Using PBEsol in Quantum ESPRESSO, we search for the strain along [001] under uniaxial stress at which the volume per atom of Hf3TiN2 (Amm2) equals 14.492 Å³ to within 0.020 Å³. The only settings at which we can run the calculation are -1.2, 0, +1.2 and +2.4 %.

We begin at +1.2 %, where the calculation yields 14.429 Å³. We know that stretching a crystal usually gives it more volume. With the current value too low, this points us toward +2.4 %, and the run there gives 14.536 Å³. Between the neighbouring settings +1.2 % and +2.4 % the result passes through the target of 14.492 Å³, but neither of them lands within the tolerance. The best we can offer is +2.4 %, at 14.536 Å³. A straight line through the two results suggests that the target corresponds to roughly +1.9 %.